Calculations with PBE in SIESTA were used to find the biaxial strain in the (010) plane at which Si3Sn (Fmm2) has a mean nearest-neighbour distance of 2.449 Å, within 0.001 Å. Calculations are available only at -1.5, -0.75, 0, +0.75 and +1.5 %.

At 0 %, the first calculation gave 2.443 Å.

So far the result is too low. It is known that stretching a crystal usually moves its atoms apart. The search therefore moves to +0.75 %. There the value is 2.449 Å.

This meets the tolerance. In total, the search required two runs.